In this protocol the biaxial strain in the (001) plane is varied until the volume per atom of ScAlN2 (P-4m2), calculated with PBE in VASP, matches 12.31 Å³ within 0.01 Å³. The setup permits computations at -2.4, -1.6, -0.8 and 0 %, and no further settings are included in the series.

A first calculation at 0 % gives a value of 12.58 Å³. As the current result is too high and stretching a crystal usually gives it more volume, the search continues on the side this indicates, with −0.8 %. That run gives 12.50 Å³. A straight line through the last two runs reaches the target at about −2.70 %. The nearest available setting is −2.4 %, and there the calculation gives 12.31 Å³. The result therefore agrees with the target of 12.31 Å³ within the tolerance, and no further runs are needed.

Below, the runs are listed one by one in the order in which they were made.

```
strain (%),volume per atom (Å³)
0,12.58
-0.8,12.50
-2.4,12.31
```